**Which biaxial strain in the (11-20) plane gives Zn3Cd2Te2S3 (R3m) the required volume per atom**

We search for the biaxial strain in the (11-20) plane that brings the volume per atom of Zn3Cd2Te2S3 (R3m) to 24.82 Å³ within 0.03 Å³, using Stillinger-Weber in LAMMPS 22 Jul 2025. The setup permits calculations at -1, -0.5, 0, +0.5 and +1 % and at no other settings.

A first calculation at +0.5 % returns 25.13 Å³.

The current result is too high, and stretching a crystal usually gives it more volume. The search therefore tries -0.5 % next and obtains 24.84 Å³. This lies within the tolerance around the target of 24.82 Å³, so the search stops after two runs.